Searching crystals that contain rubidium for a target minimum direct gap

This search looks among 9 crystals that contain rubidium for one whose minimum direct gap equals 1.92 eV, within 0.10 eV. Candidates are calculated one after the other with PBE in CP2K 2026.2. Before these calculations, the structures had been relaxed with a different method, PBEsol.

The search is guided by the mean atomic mass, which is known for each candidate and listed here.

| candidate | structure | mean atomic mass (u) |
|---|---|---|
| Rb2CdCl4 | I4/mmm | 60.7 |
| RbLiF2 | C2/c | 32.6 |
| CsRbPtI6 | F-43m | 130.5 |
| RbLiNb2O6 | R32 | 37.4 |
| Rb4PdPtC4 | C2/m | 69.1 |
| RbNaPtI6 | F-43m | 118.3 |
| Rb2LiInCl6 | P4/mmm | 50.5 |
| RbY2CuS4 | Cmcm | 56.9 |
| Rb2NiF6 | Fm-3m | 38.2 |

The choice of candidates is guided by earlier results for crystals that contain rubidium: there, a higher mean atomic mass mostly comes with a smaller minimum direct gap. The first candidate is RbLiF2, with a calculated minimum direct gap of 6.55 eV. The result is above the target. The search therefore moves to a crystal with a higher mean atomic mass, RbNaPtI6 (118.3 u), which gives 0.25 eV. Because the value is too low, the search turns to Rb4PdPtC4, which has a lower mean atomic mass (69.1 u). The calculation gives 1.30 eV. By a straight line through the two latest results, the target lies near a mean atomic mass of 40.0 u. So next is Rb2NiF6, at 38.2 u: 1.87 eV. This value matches 1.92 eV within the tolerance, so this crystal is the one that was looked for.